This entry determines the pressure at which WMo (Cmme) attains a mean nearest-neighbour distance of 2.717 Å, within a tolerance of 0.002 Å. The calculations use vdW-DF-cx and were run in SIESTA 5.4.2. Calculations can be performed only at the following settings: 0, 3, 6 and 12 GPa.

Starting at 0 GPa, one obtains 2.726 Å. The next run uses 3 GPa and gives 2.716 Å. This setting was chosen because the value so far was too high, and pressure usually brings the atoms closer together. The deviation from the target is within the tolerance, and the search ends here. Exactly 2.717 Å would, on interpolation between the runs, correspond to a setting of about 2.70 GPa.